# Finding the pressure that gives CaClF (P4/nmm) a chosen maximum zone-centre phonon frequency without LO shift

For CaClF (P4/nmm), we search for the pressure that gives a maximum zone-centre phonon frequency without LO shift of 353.9 cm⁻¹ within 3.0 cm⁻¹. The calculations use PBEsol in VASP. Calculations are possible at 0, 2.5, 5 and 10 GPa and at no intermediate or further settings.

At 0 GPa, the first run yields 339.8 cm⁻¹. A first result below the target at the outermost setting leaves only one direction open. The search therefore turns to 5 GPa and finds 365.6 cm⁻¹. A straight line through the last two runs reaches the target at about 2.7 GPa. The nearest available setting is 2.5 GPa, and it gives 352.4 cm⁻¹. The run at 2.5 GPa gives 352.4 cm⁻¹, which meets the target of 353.9 cm⁻¹. The search takes three runs.